The aim here is to find the biaxial strain in the (001) plane at which AlB2PN2 (I-4m2) has a mean nearest-neighbour distance of 1.755 Å, to within 0.002 Å. The runs were done with PBEsol in VASP 6.6.1. Calculations are available only at the following settings: -2.4, -1.2, 0, +1.2 and +2.4 %.

The search begins at 0 %, which gives 1.766 Å.
The value so far is too high. Since stretching a crystal usually moves its atoms apart, the next setting to try is −2.4 %, which gives 1.742 Å.
A straight line through the last two runs reaches the target at about −1.1 %. The nearest available setting is −1.2 %, which gives 1.754 Å.
The search is finished: the result lies within the tolerance, reached in three runs.

Each run discussed above appears in the table below, in the order it was performed.

\begin{tabular}{lr}
\hline
strain (\%) & mean nearest-neighbour distance (Å) \\
\hline
0 & 1.766 \\
-2.4 & 1.742 \\
-1.2 & 1.754 \\
\hline
\end{tabular}